Finding a crystal with a chosen mean nearest-neighbour distance among crystals of space group Pm that contain sulfur

Which of 10 crystals of space group Pm that contain sulfur has a mean nearest-neighbour distance of 2.53 Å, within 0.04 Å? To answer this, candidates are calculated one after another with PBE in VASP 6.6.1.

The mean atomic mass is already known for each candidate and is listed in the table below.

```
candidate       mean atomic mass (u)
Ga4TeSeS2                       68.7
Cd4TeSe2S                       95.9
Cd2SeSO8                        38.7
NaLiMn2S4                       33.5
Zn3Cd3Te2Se2S2                  84.2
Hg8Te3Se2S3                    140.1
Nb2GaCoS2                       63.1
Ba7SrZn4S12                     70.6
Cu6SbAsS8                       52.2
Li2H2SO                         10.7
```

Among crystals of space group Pm that contain sulfur, a higher mean atomic mass has mostly come with a larger mean nearest-neighbour distance in earlier results. The search used this to decide which candidate to try.

The first calculation, for Nb2GaCoS2, gives 2.34 Å. The value lies below the target. The next candidate, Zn3Cd3Te2Se2S2, has a higher mean atomic mass of 84.2 u and gives 2.51 Å. This crystal meets the target within the tolerance, which ended the search after two runs.